At which biaxial strain in the (0001) plane does the strain normal to the plane of Zn3TeS2 (P3m1) reach −1.16 %, to within 0.10 %? We answer this with LDA calculations in VASP 6.6.1. Runs are possible only at the following settings: -2, -1, +1 and +2 %.

The search begins with a run at −1 %, which gives 0.64 %. The value so far is too high. Since a crystal that is stretched in a plane usually gets thinner across it, the next run uses +1 %, which gives −0.62 %.

A straight line through the two latest results hits the target at about +1.9 %. The closest setting is +2 %, with a result of −1.22 %. This result is close enough to −1.16 %, so we stop here.